Which of 15 crystals of three elements has a minimum direct gap of 1.14 eV, within 0.10 eV? The minimum direct gap is calculated with LDA in CP2K, one candidate at a time. The crystal structures were relaxed beforehand with PBEsol.

We already know the mean atomic mass of all candidates. Here it is:

```
candidate  structure  mean atomic mass (u)
Ga3AlAs4        Pmm2                    67
Ga3AsP2           Cc                    58
LaAlO3        I4/mcm                    43
Mg3CdO4           Pm                    31
GaAlN2        Pmc2_1                    31
MgZn3O4         Amm2                    36
Al3InN4         P3m1                    31
CuScO2      P6_3/mmc                    35
Zn4SeS3           Cm                    55
ScBiO3            Cc                    60
AlBN2          P-4m2                    16
MgZnSe2          R3m                    62
ScB4N5           R3m                    16
Zr3N2O3       Cmc2_1                    44
Pb5TeSe4        R-3m                   148
```

Earlier results for crystals of three elements show a pattern. Those with a higher mean atomic mass mostly have a smaller minimum direct gap. That helps steer the search.

The first candidate is Mg3CdO4. Its minimum direct gap comes out at 1.57 eV.

That is too high, so the next candidate should have a higher mean atomic mass. The choice is Zr3N2O3, whose mean atomic mass is 44 u. It gives 2.79 eV.

The guide misleads here. The result for Zr3N2O3 moved away from the target, showing that the mean atomic mass is not everything. We keep going. Because the result is too high, we choose Ga3AlAs4 next, whose mean atomic mass of 67 u is higher. Its value is 0.61 eV.

This is below the target. A candidate with a lower mean atomic mass should help, and Ga3AsP2 has one, at 58 u. Its result is 1.14 eV.

The result falls within the tolerance. This is the crystal the search set out to find.